## On the strain along [1-100] under uniaxial stress required for a prescribed transverse strain of SiTe2 (CdI2 type)

At which strain along [1-100] under uniaxial stress does the transverse strain of SiTe2 (CdI2 type) attain −0.468 %, within a tolerance of 0.100 %? This question is addressed by LDA calculations in CP2K 2026.2. The available runs are restricted to settings of -2.4, -1.2, +1.2 and +2.4 %.

The search starts at −2.4 % and returns 1.020 %.

The current value is too high. As a crystal that is stretched in one direction usually shrinks across it, the appropriate next setting is +1.2 %, for which the calculation returned −0.430 %.

With this result inside the tolerance, the search is complete after two runs in total.